### Determination of the biaxial strain in the (001) plane required for a target volume per atom in Sr2ZrTiO6 (P4/mcc)

The aim was to identify the biaxial strain in the (001) plane at which Sr2ZrTiO6 (P4/mcc) has a volume per atom of 13.4 Å³, within 0.1 Å³. To this end, PBEsol calculations were carried out with VASP. The search is limited to the values 0, +1, +2 and +3 %, at which calculations can be performed.

The search was started at 0 %, where 12.8 Å³ was found. The value obtained so far was too low. Since stretching a crystal usually gives it more volume, the search moved to +1 %, which gave 13.0 Å³. Linear estimation from the last two runs gives approximately +3.0 %. The calculation was therefore performed at +3 %, the nearest setting available, and gave 13.4 Å³. The target of 13.4 Å³ is thus met within the tolerance, and the search was concluded after three runs.